Using VASP with PBE, 13 crystals that contain gallium are screened one at a time for a formation energy of −0.259 eV/atom, within 0.030 eV/atom.

Already available for all candidates is the mean atomic mass, shown below.

| candidate | mean atomic mass (u) |
|---|---|
| Ga7SbAs7P (Cm) | 73 |
| CsGa3 (I-4m2) | 86 |
| AlGaAsN (Pc) | 46 |
| YScAl2Ga4N8 (I-4m2) | 36 |
| ScAlGa2N4 (Pm) | 33 |
| Sc3Al3Ga2N8 (Cm) | 29 |
| Al3Ga3Fe2 (P2/m) | 50 |
| V5GaC2 (I4/mcm) | 44 |
| Ga3AlN4 (P3m1) | 37 |
| AlGa2InP4 (Cm) | 51 |
| Ga3In2As3N2 (Imm2) | 69 |
| Sc3Ga2Co2P4 (P-3m1) | 47 |
| Ti6Ga16Fe7 (I4/mmm) | 62 |

As earlier results for crystals that contain gallium show, a higher mean atomic mass usually means a higher formation energy. Candidates are chosen with this in mind.

First up is V5GaC2, at −0.382 eV/atom.

Too low. Moving to a higher mean atomic mass, the next candidate is Al3Ga3Fe2 (50 u), which gives −0.280 eV/atom.

That matches the target of −0.259 eV/atom, and the search ends after two runs.